The question is which biaxial strain in the (100) plane gives Sn2TeSe (P4/mmm) a volume per atom of 29.72 Å³, with a tolerance of 0.06 Å³. Runs with r2SCAN+rVV10 in VASP 6.6.1 settle it. The setting must come from the list 0, +0.75, +1.5 and +2.25 %, as these are the only values at which a run is possible.

At 0 %, the starting point, the calculation yields 29.32 Å³. The value so far is too low. Since stretching a crystal usually gives it more volume, the next run moves to +0.75 %, which gives 29.61 Å³.

The last change points the right way without reaching the target, so we push on to +1.5 %. There we find 29.90 Å³. Between the neighbouring settings +0.75 % and +1.5 % the result passes the target of 29.72 Å³, but neither of them lands within the tolerance. The nearest result belongs to +0.75 % and equals 29.61 Å³. A straight line through both results meets the target at roughly +1.03 %.